### Volume per atom of In4SiO8 (C2/m) as a function of pressure

The question addressed here is at which pressure the volume per atom of In4SiO8 (C2/m) comes to 12.67 Å³ within 0.10 Å³. Calculations with PBEsol in VASP provide the answer. Calculations are available only at the settings 0, 4, 8, 12 and 16 GPa.

A first calculation at 4 GPa yields 12.33 Å³. The value obtained so far is too low. Since pressure lowers the volume per atom, the next run uses 0 GPa, which gives 12.98 Å³. No setting in the available range achieves the target of 12.67 Å³ within the tolerance. The results for 0 GPa and 4 GPa, which are neighbours, lie on either side of it. The nearer of the two is 0 GPa, at 12.98 Å³, and a straight line through both results crosses the target at approximately 1.9 GPa.